Search among crystals that contain sulfur for a specified value of the minimum direct gap

A minimum direct gap of 0.63 eV, within 0.08 eV, is sought among 11 crystals that contain sulfur. For this purpose, the candidates are calculated individually with GPAW at the WC level. The structures used here were obtained from a previous relaxation with r2SCAN. The mean atomic mass of each candidate is already known and is listed in the following table.

| candidate | structure | mean atomic mass (u) |
|---|---|---|
| ZnS | zinc blende | 48.7 |
| Ba2Na2CS | P-6m2 | 60.8 |
| Ga2S3 | Cc | 47.1 |
| HgSO4 | Pmn2_1 | 49.4 |
| GaCuS2 | P6_3/mmc | 49.3 |
| Zn2SeS | P3m1 | 60.4 |
| Ge3TeSeS | P3m1 | 76.1 |
| InTlS2 | I4/mcm | 95.8 |
| CuCSN | P6_3mc | 30.4 |
| PbSO3 | P2_1/m | 57.5 |
| Zn6TeSe3S2 | P3m1 | 68.4 |

Candidates were chosen with reference to earlier results for crystals that contain sulfur, which show that a higher mean atomic mass mostly goes with a smaller minimum direct gap. The search is started with Zn2SeS, which gives 1.33 eV. A crystal with a higher mean atomic mass is required because the result lies above the target. Ge3TeSeS, with a mean atomic mass of 76.1 u, is calculated next and gives 0.63 eV. This is within the tolerance of the target, 0.63 eV, and this crystal is therefore identified as the one sought. The search ended after two runs.